Runs with PBE in the unnamed code are used to find the biaxial strain in the plane normal to [001] at which InAs (zinc blende) reaches a volume per atom of 29.4 Å³. A deviation of up to 0.1 Å³ is accepted. Calculations are available only at -4.91, -0.84, 0 and +0.56 %.

The search starts at 0 %. The result is 29.6 Å³. A result that is too high calls for a change of setting. The change is chosen because stretching a crystal usually gives it more volume. −4.91 % is taken next. It yields 28.1 Å³. A linear estimate from the last two runs puts the target near −0.65 %. The closest setting that can be used is −0.84 %. The run there gives 29.4 Å³. The tolerance is met. The search took three runs in total.